## Search among films with (101) faces that contain molybdenum for a target surface energy

Which of 12 films with (101) faces that contain molybdenum has a surface energy of 3.447 J/m², within 0.060 J/m²? To answer this, PBEsol calculations in the unnamed code were run for one candidate at a time.

Values of mean nearest-neighbour distance for all candidates were available from earlier calculations and are tabulated below.

| candidate | crystal structure | film | mean nearest-neighbour distance (Å) |
|---|---|---|---|
| Ta3WMo2(101) | P4/mmm | 9.1 Å | 2.6771 |
| W4Mo3(101) | I4/mmm | 9.3 Å | 2.6175 |
| CaMoO4(101) | I4_1/a | 4.7 Å | 1.8440 |
| Ni4Mo(101) | I4/m | 8.9 Å | 2.4248 |
| WMo8(101) | I4/mmm | 8.9 Å | 2.6060 |
| VMo4Si2Ge(101) | I4/mcm | 8.6 Å | 2.5108 |
| TiTa4Mo5(101) | P4/mmm | 9.4 Å | 2.6241 |
| Ta5W4Mo(101) | P4/mmm | 12.6 Å | 2.6966 |
| Ti2MoGe2(101) | P4/mbm | 12.3 Å | 2.5194 |
| TaMoN(101) | P4/nmm | 5.7 Å | 2.0906 |
| CoMo(101) | P4/mmm | 12.8 Å | 2.5270 |
| TiNb2Mo3(101) | P4/mmm | 12.0 Å | 2.6530 |

Earlier data on films with (101) faces that contain molybdenum linked a larger mean nearest-neighbour distance with a higher surface energy in most cases. This relation, limited to films with (101) faces that contain molybdenum, directed the search.

1. The first calculation, for TiTa4Mo5(101), returned 3.313 J/m².
2. Below target, so the search moved to a larger mean nearest-neighbour distance: Ta3WMo2(101) (2.6771 Å) gave 3.468 J/m².

With this result inside the tolerance, the crystal was identified and no further candidates were examined. The search used two runs.